## Finding the biaxial strain in the (11-20) plane that gives Y (hcp) the wanted Fermi velocity

Let's find, for Y (hcp), the biaxial strain in the (11-20) plane at which the Fermi velocity is 2.567 ×10⁵ m/s, allowing 0.008 ×10⁵ m/s either way. The calculations are done with PBEsol+SOC in Elk 10.4.9. Just so it's clear where the structures come from, they had been relaxed with PBEsol beforehand, not with the method used for these values. Here the choice is fixed in advance: a run is possible at -1.5, -0.75, 0, +0.75 and +1.5 % and at no other setting.

The first run, at 0 %, gives 2.584 ×10⁵ m/s.

Higher than we want. A single run can't show the direction, so we take -1.5 % next and get 2.675 ×10⁵ m/s.

The last step moved away from the target, so now we try +1.5 %, on the opposite side. It gives 2.503 ×10⁵ m/s.

Now we've bracketed it somewhere between 0 % and +1.5 %. The next run is at +0.75 %, between the two, and gives 2.543 ×10⁵ m/s.

Neither 0 % nor +0.75 % gets within the tolerance, even though 2.567 ×10⁵ m/s lies between their results and they are neighbouring settings. So no setting fits. 0 % is the nearer one at 2.584 ×10⁵ m/s, and a straight-line estimate gives about +0.31 %.